My target is a volume per atom of 12.606 Å³ for CuRu (R-3m), with a tolerance of 0.100 Å³. I vary the share of Cu replaced by Ag and calculate each setting with PBEsol in VASP 6.6.1. My runs are restricted to 0, 25, 50, 75 and 100 %.

At 100 % I get 14.815 Å³. Since the first value, taken at one end of the available settings, was too high, the remaining candidates all lie on a single side. Next comes 50 %, and it gives 13.714 Å³. The last step went the right way but not far enough, so I moved on to 25 %, which gives 13.152 Å³. A straight line through the last two runs reaches the target at about 1 %. The nearest available setting is 0 %, which gives 12.576 Å³. That is close enough to the target of 12.606 Å³, and the search ends here.